## Share of Si replaced by Sn required for a target density in VCoSi (half-Heusler)

A target density of 6.298 g/cm³, with a tolerance of 0.100 g/cm³, is set for VCoSi (half-Heusler). The required share of Si replaced by Sn is located by calculations with PET-OMat-S in UPET 0.3.1. Only the settings 0, 25, 50, 75 and 100 % are available for runs.

A first run is made at 100 % and gives 7.765 g/cm³.

75 % was chosen next and gave 7.360 g/cm³. It was selected because the first run, made at an extreme setting, gave a value that was too high, which leaves only the settings on one side.

The last two runs, joined by a straight line, point to about 9 %. The nearest setting that can be used is 0 %, where 5.752 g/cm³ is found.

A straight line through the last two runs reaches the target at about 25 %. The nearest available setting, 25 %, gives 6.348 g/cm³.

This is within the tolerance, and the search ends after four runs.